# Worked exercise: screening crystals with the rock-salt structure that contain silicon for a given Fermi velocity

We searched among 11 crystals with the rock-salt structure that contain silicon for one with a Fermi velocity of 2.7 ×10⁵ m/s, within 0.4 ×10⁵ m/s, calculating the Fermi velocity of one candidate at a time with PBE in GPAW.

Earlier calculations had given the mean nearest-neighbour distance for every candidate. These values are collected in the following table.

```
candidate  mean nearest-neighbour distance (Å)
RuSi                                    2.4448
SiSb                                    2.8246
ZrSi                                    2.6978
CoSi                                    2.3380
NaSi                                    2.9374
PdSi                                    2.5311
TaSi                                    2.5780
InSi                                    2.8117
GaSi                                    2.6334
FeSi                                    2.3670
SiSn                                    2.8234
```

Earlier data on crystals with the rock-salt structure that contain silicon showed a larger mean nearest-neighbour distance mostly paired with a higher Fermi velocity. The next candidate was chosen with this in mind.

1. For the first candidate, TaSi, the calculation gave 6.4 ×10⁵ m/s.
2. Since the last result was too high, a candidate with a smaller mean nearest-neighbour distance was taken. For FeSi (2.3670 Å), 2.7 ×10⁵ m/s was obtained.

This crystal fell within the tolerance, so the search was complete after two runs.